The goal is a formation energy of -0.6417 eV/atom, within 0.0300 eV/atom, found among 10 crystals of space group P4/nmm. The formation energy of each candidate is calculated in turn with r2SCAN+rVV10 in VASP 6.6.1. For reference, the table below gives the mean nearest-neighbour distance of the candidates, taken from earlier calculations.

```
candidate	mean nearest-neighbour distance (Å)
ZrTiGe	2.643
HfTiGe	2.650
CdSnO2	2.225
MgPbO2	2.146
ScHfSb	2.946
CdGeO2	2.166
Pb2SeS	2.972
ZrTiAl6	2.774
CdPbO2	2.258
ZnSe	2.507
```

The choice is guided by earlier results for crystals of space group P4/nmm. There, crystals with a larger mean nearest-neighbour distance mostly had a higher formation energy. For CdSnO2, the first candidate, the calculation gives -1.1833 eV/atom. The value falls short, so we pick ZrTiGe, with a larger mean nearest-neighbour distance of 2.643 Å. Its result is -0.4937 eV/atom. Drawing a straight line through the last two results, the target should lie near a mean nearest-neighbour distance of 2.553 Å. The closest remaining candidate is ZnSe (2.507 Å), which gave -0.6331 eV/atom. This is the crystal we were looking for, so the search stops here.